The volume per atom of Ni2CuSn (F-43m) as a function of the pressure

Using r2SCAN in VASP 6.6.1, we seek the pressure for which the volume per atom of Ni2CuSn (F-43m) comes to 12.94 Å³, allowing a tolerance of 0.02 Å³. Runs were possible at 0, 1.5, 3, 4.5 and 6 GPa and at no other settings, which limits the question to these points.

A first calculation at 3 GPa gives 12.83 Å³. The value so far was too low. Because pressure lowers the volume per atom, the next run used 0 GPa, which gave 13.05 Å³. Following a linear estimate of about 1.5 GPa from the last two runs, we take the closest available setting, 1.5 GPa, which gives 12.94 Å³. This lies within the tolerance, so the search ends here.